At what biaxial strain in the (0001) plane does the volume per atom of Al2AsP (R-3m) come to 17.64 Å³, within 0.03 Å³? Calculations with PBE in the unnamed code provide the answer. I could run the calculations only at the following settings: -1, 0, +1 and +2 %.

At 0 %, the first calculation yielded 17.44 Å³. It is known that stretching a crystal usually gives it more volume. Because the current value was too low, this pointed to +2 % as the next setting, and the run there gave 17.79 Å³. From a straight line through the previous two runs, I estimated about +1.1 %. The nearest setting available was +1 %, where the value came out as 17.62 Å³. This falls within the tolerance, and the search was complete.